Share of Sr replaced by Ba as a means of setting the in-plane Young's modulus of SrIF (single layer)

At which share of Sr replaced by Ba does the in-plane Young's modulus of SrIF (single layer) attain 46 N/m, within a tolerance of 1 N/m? This question is addressed by PBEsol calculations in the unnamed code. In the present work, only the settings 0, 25, 50, 75 and 100 % were accessible to calculation.

The search starts at 50 % and returns 42 N/m.

This value is too low, and since a single run does not indicate the direction of change, a second run is made at 25 %. It gives 46 N/m. The result agrees with the target of 46 N/m within the tolerance, which concludes the search.